# Pressure and the density of ZnGaHgSb2 (P2/m)

The task is to find the pressure at which ZnGaHgSb2 (P2/m) has a density of 7.572 g/cm³, within 0.060 g/cm³. The runs use PBE in VASP. The set of possible settings is fixed. It consists of 0, 2, 4 and 8 GPa.

A first calculation at 4 GPa yields 7.905 g/cm³. Because pressure raises the density and the current value is too high, the next setting to try is 2 GPa. This yields 7.587 g/cm³. This lies within the tolerance. The search ends.